This search aims to find the pressure at which Cs2Pb2I3Cl3 (P-4m2) attains a mean nearest-neighbour distance of 3.00 Å, to within 0.01 Å, using PBE calculations in the unnamed code. Only the settings 0, 1.5, 3 and 6 GPa were available for the calculations, and any answer must be drawn from them.

The first run, at 0 GPa, gives 3.22 Å. The value so far was too high. Because pressure usually brings the atoms closer together, the next run used 3 GPa, which gave 3.08 Å. Following a linear estimate of about 4.7 GPa from the last two runs, we take the closest available setting, 6 GPa, which gives 3.00 Å. That is close enough to the target of 3.00 Å, and the search is complete after three runs.

Each run described in this section appears in the table below, arranged in the order in which it was made.

| pressure (GPa) | mean nearest-neighbour distance (Å) |
|---|---|
| 0 | 3.22 |
| 3 | 3.08 |
| 6 | 3.00 |